The aim here is to find the pressure at which the lattice parameter c of CdPbS2 (R3m) reaches 46.84 Å, to within 0.04 Å. This was done with calculations using PBE in VASP 6.6.1. For this part of the report, the only settings that could be modelled were 0, 2, 4 and 6 GPa.

At 6 GPa, the first calculation gives 46.03 Å.

It is known that pressure usually shortens the lattice parameters. As the result up to this point was too low, this pointed towards 4 GPa, which gave 46.12 Å.

Moving in the same direction but further, to 2 GPa, gives 46.38 Å.

A linear estimate based on the last two runs gives about −1.5 GPa. The nearest available setting is 0 GPa, and there the result is 46.86 Å.

This is close enough to 46.84 Å to meet the tolerance, and so the search ended.